Which of 17 crystals that contain mercury had a transverse speed of sound of 1.51 km/s, within 0.03 km/s? We calculated one candidate after another with PET-OMat-S in UPET 0.3.1. Each candidate's mean nearest-neighbour distance, taken from earlier calculations, is given in the table.

| candidate | mean nearest-neighbour distance (Å) |
|---|---|
| Mg3Hg3SeS5 (P3m1) | 2.524 |
| HgPd (P4/mmm) | 2.894 |
| KNdMgHg (F-43m) | 3.435 |
| MgHg4S5 (I-4m2) | 2.559 |
| Ac4CuHgGe2 (R-3m) | 3.311 |
| Zn3HgSe2S2 (Cm) | 2.443 |
| NaAlHg2S4 (I-42m) | 2.413 |
| Zn2HgTe3 (I-4m2) | 2.718 |
| Hg7SeS6 (Imm2) | 2.602 |
| Cd4HgS5 (R3m) | 2.572 |
| Mg2Hg2GePb3As8 (C2) | 2.616 |
| ZnCdHgTe3 (Imm2) | 2.784 |
| ZnCd6HgSe8 (P1) | 2.626 |
| Cd3HgSe4 (P-43m) | 2.692 |
| Be4HgTe5 (I-4) | 2.497 |
| Zn2HgTe2Se (P3m1) | 2.625 |
| CaHgSn2 (P4/mmm) | 3.324 |

Earlier results for crystals that contain mercury showed that those with a larger mean nearest-neighbour distance mostly had a lower transverse speed of sound, and this guided the choice.

For the first candidate, CaHgSn2, the transverse speed of sound came out as 1.41 km/s. To bring the value up, we picked Ac4CuHgGe2, with a smaller mean nearest-neighbour distance of 3.311 Å, and obtained 1.34 km/s. The result for Ac4CuHgGe2 moved away from the target, against the rule of thumb, so the mean nearest-neighbour distance was not all that counted. The search went on. To bring the value up, we picked HgPd, with a smaller mean nearest-neighbour distance of 2.894 Å, and obtained 1.50 km/s. It met the target of 1.51 km/s, so no further crystals were examined.